For GaSe (R3m), the biaxial strain in the (0001) plane is varied until the maximum zone-centre phonon frequency without LO shift equals 309.5 cm⁻¹ within 0.8 cm⁻¹. All runs use PBE+D3(BJ) in GPAW. Only the settings -2, -1, 0, +1 and +2 % can be used for runs.

First, +2 % is tried, giving 300.8 cm⁻¹. The result from the first run, made at one end of the settings, is too low. The search is thus confined to one side, and 0 % follows. The value obtained is 309.4 cm⁻¹. The target of 309.5 cm⁻¹ is met within the tolerance. The search is complete after two runs.